Which of 11 films that contain arsenic has a surface energy of 0.76 J/m², within 0.03 J/m²? The surface energy is calculated with PBEsol in CP2K, one candidate at a time. Table: mean nearest-neighbour distance of each candidate, from earlier calculations.

| candidate | crystal structure | film | mean nearest-neighbour distance (Å) |
|---|---|---|---|
| CoNiAs2(001) | Pnnm | 9.1 Å | 2.3292 |
| YAsO4(110) | I4_1/amd | 7.5 Å | 1.8182 |
| GaIn2SbAs2(100) | Imm2 | 8.8 Å | 2.5663 |
| CdGeAs2(110) | I-42d | 8.4 Å | 2.4914 |
| AlIn2As2P(010) | Imm2 | 12.5 Å | 2.5014 |
| In3Sb2As(100) | I-4m2 | 4.5 Å | 2.7228 |
| In6SbAs5(010) | Cm | 6.5 Å | 2.6716 |
| CoAgAs4(010) | P2_1/c | 12.0 Å | 2.3351 |
| BaFe2As2(101) | I4/mmm | 3.7 Å | 2.5425 |
| Hg2As3I(001) | C2/c | 12.5 Å | 2.5913 |
| NiAs(11-20) | NiAs type | 5.5 Å | 2.3392 |

Among films that contain arsenic, a larger mean nearest-neighbour distance has mostly gone with a lower surface energy in earlier results, and the search uses this.

GaIn2SbAs2(100) comes first and gives 0.51 J/m².

The result is below the target. We move to a smaller mean nearest-neighbour distance and take NiAs(11-20) (2.3392 Å), which gives 1.28 J/m².

Linear estimate: mean nearest-neighbour distance ≈ 2.4926 Å. Closest remaining candidate: CdGeAs2(110), at 2.4914 Å. Result: 0.55 J/m².

After three runs, the search ends without a match. The results so far and the search rule place the wanted mean nearest-neighbour distance between 2.3392 Å and 2.4914 Å, but none of the untried candidates falls in that range. The closest result was that of CdGeAs2(110), at 0.55 J/m².